## TiAg3 (P6_3/mmc): biaxial strain in the (0001) plane needed for a given strain normal to the plane

At which biaxial strain in the (0001) plane does TiAg3 (P6_3/mmc) have a strain normal to the plane of 0.71 %? Tolerance 0.10 %. Runs use PBEsol in the unnamed code. Settings are limited to -2, -1, +1 and +2 %. Other values cannot be run.

First calculation at +2 % gives -1.49 %. -1 % is next, because a crystal that is stretched in a plane usually gets thinner across it and the value so far is too low. It gives 0.73 %. That is within the tolerance. We stop here.